# Worked exercise: finding the share of Se replaced by S that gives SrSe (rock salt) a chosen band gap

We want the share of Se replaced by S at which SrSe (rock salt) has a band gap of 2.69 eV. A deviation of up to 0.01 eV is acceptable. The calculations use r2SCAN in GPAW. The allowed settings are 0, 50, 75 and 100 %, and no others.

Start with a run at 50 %. This gives 2.80 eV. This is too high. One run alone does not tell us which way to go, so we try 0 %. It gives 2.69 eV. We are done. The setting 0 % gives 2.69 eV, which meets the target of 2.69 eV. In total we needed two runs.